To locate the biaxial strain in the (0001) plane giving a minimum optical phonon frequency of 107 cm⁻¹ (within 1 cm⁻¹) for SiO2 (P3_121), a series of LDA calculations was run in VASP 6.6.1. The grid of settings comprised 0, +1.2, +2.4 and +3.6 % only.

The search began at +1.2 %, where the value was 125 cm⁻¹.

The result exceeded the target. With only one point available, the direction of change was unknown, and a further run at +3.6 % gave 107 cm⁻¹.

With this result inside the tolerance, the search ended.